**Searching crystals of space group R3m for a wanted minimum direct gap**

Among 10 crystals of space group R3m, we look for a minimum direct gap of 1.51 eV. A deviation of up to 0.07 eV is accepted. Candidates are calculated one by one with MS2, using VASP 6.6.1. These calculations start from structures relaxed with PBEsol.

The mean atomic mass is already known for each candidate. The table lists it.

```
candidate,mean atomic mass (u)
InAlSb2,96.3
AlIn3SbP3,73.3
Y2Sc2GaN5,40.7
Zn4CdS5,53.4
Au4PbP10,87.0
CaTi2PbO6,43.9
Ga3InP4,56.0
Al2GaInN4,36.8
Cu4PbP10,51.4
BaCaTi2O6,36.9
```

We use a trend from earlier results. In crystals of space group R3m, the minimum direct gap is mostly smaller when the mean atomic mass is higher.

We calculate AlIn3SbP3 first. It gives 0.64 eV. Since the result is too low, we choose a crystal with a lower mean atomic mass. This is Cu4PbP10, at 51.4 u. Its result is 1.09 eV. Too low. We move to a lower mean atomic mass and pick Y2Sc2GaN5, whose mean atomic mass is 40.7 u. This gives 1.46 eV. That matches the target. The search stops here.